Calculations at the PET-MAD-S 1.6 level in UPET 0.3.1 were used to locate the biaxial strain in the (100) plane at which AlGa5N6 (Cm) attains a mean nearest-neighbour distance of 1.9347 Å, to within 0.0010 Å. Runs can be carried out only at 0, +1.5, +3 and +4.5 %, with no intermediate settings.

The search starts at +4.5 % with a result of 1.9494 Å.

With the current value too high, the choice of the next setting follows from the fact that stretching a crystal usually moves its atoms apart. Accordingly, +1.5 % is calculated next and yields 1.9353 Å.

Since this is within the tolerance, the search is complete after two runs.